For Co2Ge (P6_3/mmc), the pressure is varied until the density equals 9.37 g/cm³ within 0.02 g/cm³. Each run is a PBE calculation in VASP. The set of permitted settings is 0, 2, 4, 6 and 8 GPa. Runs outside this set are not possible.

Run 1 at 2 GPa: 9.21 g/cm³.
Value so far: too low. Known behaviour: pressure raises the density. Next setting: 6 GPa, result 9.38 g/cm³.
The target of 9.37 g/cm³ is met within tolerance, and the search stops here.